For Si5GeC2 (Pmm2), I searched for the biaxial strain in the (001) plane that gives a mean nearest-neighbour distance of 2.1059 Å within 0.0007 Å, using PBE in GPAW 26.7.0. Only -0.5, 0, +0.5 and +1 % can be run, and nothing in between.

A first run at 0 % yields 2.1106 Å.

Current result: too high. Stretching a crystal usually moves its atoms apart, so the correction points one way, and -0.5 % is the next run. It gives 2.1063 Å.

That is close enough to 2.1059 Å to be within the tolerance, so no further runs are needed.